# A target maximum zone-centre phonon frequency without LO shift among crystals that contain gallium

Among 10 crystals that contain gallium, we look for one with a maximum zone-centre phonon frequency without LO shift of 105.8 cm⁻¹, within 20.0 cm⁻¹. The maximum zone-centre phonon frequency without LO shift is calculated for one candidate at a time with SevenNet-0 in SevenNet 0.13.0.

Here is the volume per atom for each candidate, as found in earlier calculations.

| candidate | structure | volume per atom (Å³) |
|---|---|---|
| Al2GaBAs3N | Amm2 | 17.6 |
| GaBSb2 | C2/m | 20.5 |
| LiGa2Au | Heusler | 16.4 |
| K2GaAuI6 | P4/mmm | 39.6 |
| GaP | zinc blende | 20.9 |
| Ga4NiCu4Pt | P4mm | 13.6 |
| YGa2InN4 | P-42m | 14.5 |
| Ga5SbAs4 | R3m | 24.9 |
| Na2GaBC2 | P-6m2 | 12.8 |
| GaIn2P3 | I-4m2 | 24.4 |

The choice of candidates is guided by what earlier results show for crystals that contain gallium: a larger volume per atom usually comes with a lower maximum zone-centre phonon frequency without LO shift.

We start with GaP. Its maximum zone-centre phonon frequency without LO shift is 287.1 cm⁻¹. The last result lies above the target, which calls for a larger volume per atom. The candidate Ga5SbAs4, at 24.9 Å³, yields 217.0 cm⁻¹. The result is above the target. Turning to a crystal with a larger volume per atom, we pick K2GaAuI6 (39.6 Å³) and get 118.2 cm⁻¹. The target of 105.8 cm⁻¹ has now been reached closely enough, and this crystal ends the search after three runs.